Crystal selection by minimum direct gap among crystals of three elements

Among 13 crystals of three elements, a crystal with a minimum direct gap of 3.7 eV (tolerance 0.2 eV) is sought. Each candidate is calculated separately with r2SCAN0 in VASP. Prior to these calculations, all structures were relaxed with PBEsol. Known values of mean atomic mass for all candidates:

| candidate | mean atomic mass (u) |
|---|---|
| NaLi2Sb (Heusler) | 39.7 |
| In3AsP2 (P3m1) | 80.2 |
| Y2InN3 (P-3m1) | 55.8 |
| TiSnO4 (F-43m) | 38.4 |
| MgSnO2 (P2_1/m) | 43.8 |
| HfTi3O8 (Cmmm) | 37.5 |
| InAlSb2 (Pmc2_1) | 96.3 |
| InAgO2 (P6_3/mmc) | 63.7 |
| LuNbO4 (P-4m2) | 55.3 |
| CsCaF3 (cubic perovskite) | 46.0 |
| SrHfO3 (cubic perovskite) | 62.8 |
| ScAl3N4 (Pm-3m) | 22.7 |
| InAlSb2 (P-4m2) | 96.3 |

In earlier results for crystals of three elements, crystals with a higher mean atomic mass mostly had a smaller minimum direct gap, and this is used to direct the search. The search begins with MgSnO2, which gives 4.0 eV. To lower the result, CsCaF3 is chosen, whose mean atomic mass is higher (46.0 u). Its value is 10.6 eV. The value for CsCaF3 deviates from the trend expected from its mean atomic mass. Factors other than mean atomic mass evidently contribute. The search goes on. Since the value exceeds the target, the search moves to a higher mean atomic mass. InAlSb2 (Pmc2_1), at 96.3 u, gives 2.2 eV. The two most recent results, on a straight line, reach the target at a mean atomic mass of approximately 87.3 u. Calculated next: In3AsP2 (80.2 u), with 1.9 eV. In3AsP2 moves the result in the wrong direction. The rule based on mean atomic mass does not hold in this case, and the search is continued. Since the value falls short of the target, the search moves to a lower mean atomic mass. SrHfO3, at 62.8 u, gives 6.8 eV. Above target. Selecting a higher mean atomic mass: InAgO2, mean atomic mass 63.7 u, result 3.6 eV. This crystal meets the criterion, which concludes the search.